This search looked for the biaxial strain in the (001) plane at which Ag (fcc) had a density of 10.68 g/cm³, within 0.01 g/cm³. All runs used PBEsol in the unnamed plane-wave code. The available settings were -1.5, -0.75, 0, +0.75 and +1.5 %, and no runs were made at other values.

A first run was made at 0 %. It gave 10.75 g/cm³.

The result was too high, and it is known that stretching a crystal usually lowers its density. The search therefore moved to +0.75 %, which gave 10.73 g/cm³.

The change was in the right direction but too small, so we went on to +1.5 % and obtained 10.68 g/cm³.

This was within the tolerance, and the search ended there.

All runs made so far are collected in the following table in the order they were carried out.

| strain (%) | density (g/cm³) |
|---|---|
| 0 | 10.75 |
| 0.75 | 10.73 |
| 1.5 | 10.68 |